# Screening crystals that contain arsenic for a target longitudinal speed of sound

This search targets a longitudinal speed of sound of 5.630 km/s, within 0.100 km/s, among 10 crystals that contain arsenic. Each candidate is calculated separately with SevenNet-0 in SevenNet 0.13.0. Earlier calculations give the mean nearest-neighbour distance of each candidate:

| candidate | mean nearest-neighbour distance (Å) |
|---|---|
| In6SbAs2P3 (P31m) | 2.616 |
| B2AsP (P-4m2) | 2.009 |
| Al12Sb2AsP9 (Cm) | 2.394 |
| CoNiAsP (P3m1) | 2.330 |
| Sr2CuAsO6 (Fm-3m) | 2.057 |
| GaIn5As2N4 (P31m) | 2.219 |
| AlInAs2 (P-4m2) | 2.546 |
| AlIn2As3 (Cm) | 2.579 |
| Ga5Sb2As2P (R3m) | 2.502 |
| Nb4AsP3 (C2) | 2.533 |

Earlier results for crystals that contain arsenic show that a larger mean nearest-neighbour distance mostly goes with a lower longitudinal speed of sound, which guides the choice of candidates.

First, GaIn5As2N4 is calculated, yielding 4.255 km/s.

Since the value lies below the target, we choose B2AsP, a crystal with a smaller mean nearest-neighbour distance (2.009 Å). It returns 7.378 km/s.

A linear estimate from the last two results places the target near a mean nearest-neighbour distance of 2.127 Å. The closest remaining candidate, Sr2CuAsO6 at 2.057 Å, yields 5.697 km/s.

This is the crystal sought, and the search ends after three runs.